At which biaxial strain in the (110) plane does the volume per atom of TiRu (CsCl type) equal 14.297 Å³, within 0.020 Å³? PBEsol calculations in the unnamed code are used to answer this. Runs are available at -1.6, -0.8, 0, +0.8 and +1.6 % and at no intermediate or further settings.

Starting at +0.8 %, the calculated value is 14.254 Å³.

So far the result is too low. From physics, stretching a crystal usually gives it more volume. Accordingly, +1.6 % was run next, and it gave 14.375 Å³.

The target of 14.297 Å³ lies between the results for +0.8 % and +1.6 %, which are neighbouring settings, but neither result is within the tolerance. The closest is +0.8 %, with 14.254 Å³. A straight line between the two results reaches the target at about +1.08 %.